Finding the wanted change in volume per atom among zirconium-doped crystals

Which of 15 zirconium-doped crystals has a change in volume per atom of 1.2 %, to within 0.2 %? I answer it with r2SCAN in VASP, one candidate after another. The table below lists the distance to the site's neighbours of each candidate from earlier calculations.

```
candidate   crystal structure                      defect  mean distance to neighbours (Å)
YAl2              cubic Laves  Zr-doped, cell of 24 atoms                           3.2424
Sc2AlIn3N6               P3m1  Zr-doped, cell of 36 atoms                           2.2417
NaCuAs               P6_3/mmc  Zr-doped, cell of 24 atoms                           2.9898
Sc2BC2                 I4/mmm  Zr-doped, cell of 25 atoms                           2.3356
HfTi2CN2                P-3m1  Zr-doped, cell of 24 atoms                           2.2602
YCuAsP                 P4/nmm  Zr-doped, cell of 32 atoms                           2.9706
BaTiB2O6                  R-3  Zr-doped, cell of 40 atoms                           2.0713
YScAlN3                    Cm  Zr-doped, cell of 24 atoms                           2.2591
TaAlO4                 I4_1md  Zr-doped, cell of 36 atoms                           2.0757
HfAl2                P6_3/mmc  Zr-doped, cell of 36 atoms                           3.1161
BaSr2Ti3O9              P-3m1  Zr-doped, cell of 30 atoms                           2.0698
W                         bcc  Zr-doped, cell of 32 atoms                           2.7986
LiHg                CsCl type  Zr-doped, cell of 32 atoms                           2.9393
LaTiNO2            I2_12_12_1  Zr-doped, cell of 30 atoms                           2.1714
La2O3                   P-3m1  Zr-doped, cell of 30 atoms                           2.2712
```

Among zirconium-doped crystals, a larger distance to the site's neighbours mostly goes with a smaller change in volume per atom, according to earlier results. That guides which candidate I try.

I start with Zr-doped BaSr2Ti3O9, which gives 2.9 %. Too high, so I move to a larger distance to the site's neighbours. Zr-doped Sc2BC2 has 2.3356 Å and comes out at 0.0 %. A linear estimate places the target at a distance to the site's neighbours near 2.2256 Å. Among the remaining crystals, Zr-doped Sc2AlIn3N6 with 2.2417 Å is closest. It gives 0.4 %. The result falls short, so a crystal with a smaller distance to the site's neighbours comes next. For Zr-doped BaTiB2O6 (2.0713 Å) I get 2.2 %. From the last two results, a straight line gives about 2.1660 Å for the distance to the site's neighbours. I take Zr-doped LaTiNO2 (2.1714 Å), the nearest candidate left, and get -1.3 %. Going by a straight line through the last two results, the target lies near a distance to the site's neighbours of 2.0999 Å. The closest remaining candidate is Zr-doped TaAlO4, at 2.0757 Å, which gives 1.2 %. That is within the tolerance, so this is the crystal the search was for.